We look for the biaxial strain in the (0001) plane that gives CsMgCl3 (P6_3/mmc) a band gap of 5.20 eV, within 0.01 eV, using PBE calculations in FLEUR MaX-R8.1. The available runs cover -4.5, -3, -1.5 and 0 % and nothing in between.

Starting from 0 %, the calculation gives 5.12 eV. The search began at one boundary of the settings, where the value proved too low. Moving to the only side left, it tries -1.5 % and finds 5.20 eV. This lies close enough to the target to end the search.